Mean nearest-neighbour distance of BaF2 (fluorite) as a function of share of Ba replaced by Sr

A target mean nearest-neighbour distance of 2.652 Å, with a tolerance of 0.008 Å, is set for BaF2 (fluorite). The required share of Ba replaced by Sr is located by calculations with PBEsol in VASP 6.6.1. Only the settings 0, 25, 50, 75 and 100 % are available for runs.

The first run, at 100 %, gives 2.497 Å. 50 % was chosen next and gave 2.547 Å. It was selected because the first run, made at an extreme setting, gave a value that was too low, which leaves only the settings on one side. The last step went the right way but not far enough, so 25 %, further on, is run next. It gives 2.568 Å. The change was in the right direction but too small. A further step to 0 % is made and gives 2.655 Å. The result is close enough to 2.652 Å, so the search is ended. In total, four runs were made.